The task is to find the pressure at which MoPbO3 (cubic perovskite) has a mean nearest-neighbour distance of 2.153 Å, to within 0.001 Å. Calculations with r2SCAN+rVV10, run in VASP 6.6.1, are used for this. Only the settings 0, 2, 4 and 6 GPa can be computed.

At 0 GPa, the starting point, the result is 2.159 Å.

Result so far: too high. Physical basis for the next step: pressure usually brings the atoms closer together. Next setting: 4 GPa, giving 2.146 Å.

From a linear estimate based on the last two runs, the target should be reached at roughly 1.8 GPa. The nearest available setting is 2 GPa, so the next run is made there. It gives 2.153 Å.

Since this value is within the tolerance, no further run is needed. In total, the search took three runs.